**Searching crystals of three elements for a wanted effective hole mass**

Goal: find a crystal among 16 crystals of three elements with an effective hole mass of 1.791 mₑ ± 0.060 mₑ. Each candidate gets its own PBE+D3 run in GPAW.

From earlier calculations, the band gap of each candidate is already known:

| candidate | band gap (eV) |
|---|---|
| Ca2PI (R-3m) | 1.611 |
| Al4SbAs3 (Amm2) | 0.791 |
| Na3I2Cl (P-3m1) | 3.435 |
| CdHgBr4 (P-4m2) | 1.804 |
| CsGeI3 (R3m) | 0.840 |
| AlInO3 (R-3c) | 2.104 |
| BaClF (P4/nmm) | 5.426 |
| Ga4Te3S (P3m1) | 0.487 |
| ZnPbTe2 (P3m1) | 0.420 |
| GaAlP2 (P3m1) | 1.583 |
| ZnSiN2 (P3m1) | 0.694 |
| In4Se3S (P3m1) | 0.361 |
| Al2InSb3 (P3m1) | 0.622 |
| Zn2TeS (R3m) | 0.361 |
| InAlN2 (P3m1) | 0.927 |
| CsGeBr3 (R3m) | 0.999 |

The choice leans on earlier results for crystals of three elements, where a larger band gap has mostly meant a larger effective hole mass.

I started with Zn2TeS, which gives an effective hole mass of 0.210 mₑ.

That's too low, so next is a crystal with a larger band gap: BaClF, at 5.426 eV. It gives 1.822 mₑ.

That is the one. Finished after two runs.